**A target bulk modulus among crystals that contain germanium**

Sought: a crystal among 13 crystals that contain germanium with a bulk modulus of 71.8 GPa, to within 6.0 GPa. Calculations use MACE-MPA-0 in MACE 0.3.16, one candidate after another.

The table lists the formation energy for each candidate, taken from earlier calculations.

```
candidate,formation energy (eV/atom)
MgGeSe3 (R-3),-0.4726
Ge5Sn3C2 (Imm2),0.4613
BaSrZn2Ge2 (P-6m2),-0.5060
Si5Ge5Pb2 (Pm),0.1954
Ta12GaGe3 (Fm-3),-0.1910
Si7GeSn2 (Cm),0.0846
Co2Ni2SiGe3 (Pm),-0.3331
MgCdGe2As4 (I-4),-0.1835
Ge9Pb (R3m),0.0818
Ti3CoNi2Si2Ge (Pm),-0.7477
HfSiGeSnO8 (Imm2),-2.4180
NbGeO4 (R-3m),-1.8997
Ru8Si7Ge (R3),-0.6066
```

Within crystals that contain germanium, formation energy and bulk modulus mostly move in opposite directions in earlier results, with a higher formation energy giving a lower bulk modulus. This guides which candidate comes next.

The search starts with Ru8Si7Ge, which gives 181.2 GPa. Since the value is too high, Ge5Sn3C2 follows, with its higher formation energy of 0.4613 eV/atom. The result is 71.5 GPa. It is therefore the crystal that was sought, and no further candidates need checking.